# How to find the biaxial strain in the (001) plane that gives ZrGeO4 (I4_1/a) a wanted maximum zone-centre phonon frequency without LO shift

We want to find the biaxial strain in the (001) plane at which ZrGeO4 (I4_1/a) has a maximum zone-centre phonon frequency without LO shift of 810 cm⁻¹, allowing 3 cm⁻¹ either way. Each run is a calculation with PET-MAD-S 1.6 in UPET. Runs are available at -1.5, -0.75, 0, +0.75 and +1.5 % and at no other settings.

A first calculation at 0 % yields 785 cm⁻¹. Since the value is too low and one run gives no direction, we probe at −1.5 %. This gives 811 cm⁻¹. That is within the tolerance, and no further runs are needed. Interpolated between the runs, the setting for exactly 810 cm⁻¹ is about −1.442 %.